# Screening crystals of space group P-6m2 for a target minimum direct gap

The question is which of 8 crystals of space group P-6m2 reaches a minimum direct gap of 0.9 eV, within 0.1 eV. Candidates are calculated one after another using PBEsol in Quantum ESPRESSO 7.5. Relaxation was done separately, with PBE+D3(BJ), ahead of these calculations.

Known mean atomic mass of each candidate:

| candidate | mean atomic mass (u) |
|---|---|
| MoSeS | 69 |
| WMo3S8 | 61 |
| WMoSe2S2 | 84 |
| WMoO4 | 57 |
| WMoS4 | 68 |
| MoTeSe | 101 |
| WSeS | 98 |
| WMoSe4 | 99 |

The choice follows earlier results for crystals of space group P-6m2: those with a higher mean atomic mass mostly have a smaller minimum direct gap.

The first candidate is MoTeSe. Its minimum direct gap comes out as 0.7 eV.

To raise the result, the next crystal has a lower mean atomic mass: WMoSe2S2, at 84 u. Its calculation gives 0.7 eV.

That is below the target, so the next candidate should have a lower mean atomic mass: MoSeS, whose mean atomic mass is 69 u. It gives 0.9 eV.

This is the crystal sought, and the search ends.